This search targets a uniaxial stress of 5.553 GPa, within 0.600 GPa, for Hf3SiO8 (Immm). The variable is the strain along [010] under uniaxial stress, and SevenNet-0 calculations in SevenNet supply each value. Only the settings -1.6, -0.8, +0.8 and +1.6 % enter the calculations, so the answer must come from among them.

At −1.6 %, the first calculation yields −6.478 GPa. The search now has a value that is too low. Because more stretching needs more tensile stress, it turns to −0.8 %, and this run produces −3.127 GPa. The linear estimate from the last two runs points to about +1.27 %. We run the nearest available setting, +1.6 %, and obtain 5.868 GPa. This meets the target of 5.553 GPa within the tolerance, so no further runs are needed.